At which biaxial strain in the (001) plane does the density of Ba2TiSnO6 (P4/mmm) reach 6.85 g/cm³, within 0.01 g/cm³? Calculations with PET-OMAD-S in UPET answer this. The available runs use -1.6, -0.8, 0, +0.8 and +1.6 %, and nothing lies in between.

The search begins at +1.6 %, which gives 6.57 g/cm³. At this point the value is too low. The next run uses 0 %, because stretching a crystal usually lowers its density, and it gives 6.71 g/cm³. The last two runs, joined by a straight line, point to about −1.60 %. At −1.6 %, the nearest available setting, we find 6.85 g/cm³. This meets the target of 6.85 g/cm³ within the tolerance, after three runs in total.